The aim is to find the biaxial strain in the (001) plane at which the volume per atom of VCo2NiSi2 (Pmc2_1) reaches 11.96 Å³, within 0.01 Å³. Calculations with PBE in VASP are used to answer this. Runs can be carried out at 0, +0.8, +1.6 and +2.4 %, and at no other settings.

Starting at 0 %, the calculation returns 11.81 Å³.

It is known that stretching a crystal usually gives it more volume. With the current value too low, the search therefore continues at +0.8 %, where the result is 11.89 Å³.

A straight line through the last two runs reaches the target at about +1.50 %. The nearest available setting is +1.6 %, which gives 11.96 Å³.

The result is close enough to the target value of 11.96 Å³, so the search ends after three runs.